At which biaxial strain in its plane does the density of states near the Fermi level of NbWSe2S2 (single layer) come to 0.49 states/eV per atom, within 0.01 states/eV per atom? I used PBEsol calculations in GPAW 26.7.0 to find out. My runs can be set up at 0, +1.5, +3 and +4.5 % and nowhere else.

My first run was at 0 %, and the result is 0.53 states/eV per atom. At the extreme setting used first, the result was too high. I therefore turned to the remaining side and ran +3 %, which gives 0.46 states/eV per atom. A straight line through the two latest runs points to about +1.7 %. The nearest available setting is +1.5 %, where I obtained 0.49 states/eV per atom. This is within the tolerance, so I ended the search here.